The task is to find, among 10 potassium-doped crystals, a crystal whose change in volume per atom is 0.73 % within 0.07 %. Calculations with PET-OMat-S+D3(BJ) in UPET treat one candidate after another.

The candidates and their distances to the site's neighbours, as found in earlier calculations, are these:

```
candidate   crystal structure                     defect  mean distance to neighbours (Å)
SrMoO4                 I4_1/a  K-doped, cell of 48 atoms                           2.7125
CsRb3H4                 Pm-3m  K-doped, cell of 32 atoms                           2.8532
BaSrF4                   R-3m  K-doped, cell of 24 atoms                           2.7436
BaSrTi2O6                  Cm  K-doped, cell of 40 atoms                           2.8575
RbCdF3       cubic perovskite  K-doped, cell of 40 atoms                           3.1338
BaZrO3       cubic perovskite  K-doped, cell of 35 atoms                           3.0242
Sr3Sc2O6               I4/mmm  K-doped, cell of 33 atoms                           2.7343
SrH2                     Pnma  K-doped, cell of 24 atoms                           2.7325
Ba3HfTi2O9               Pmm2  K-doped, cell of 30 atoms                           2.9175
SrBe3O4                 P-62c  K-doped, cell of 48 atoms                           2.9017
```

Within potassium-doped crystals, earlier results link a larger distance to the site's neighbours to a smaller change in volume per atom in most cases. This points the search to the next candidate.

Starting with K-doped SrBe3O4, we obtain a change in volume per atom of 0.37 %. Since the value falls short of the target, K-doped CsRb3H4 follows, with a smaller distance to the site's neighbours of 2.8532 Å. It yields -2.56 %. The calculation for K-doped CsRb3H4 moved away from the target. The distance to the site's neighbours is therefore not the only guide, but the search goes on. Since the value falls short of the target, K-doped SrH2 follows, with a smaller distance to the site's neighbours of 2.7325 Å. It yields 0.69 %. This crystal is therefore the one sought, and the search ends after three runs.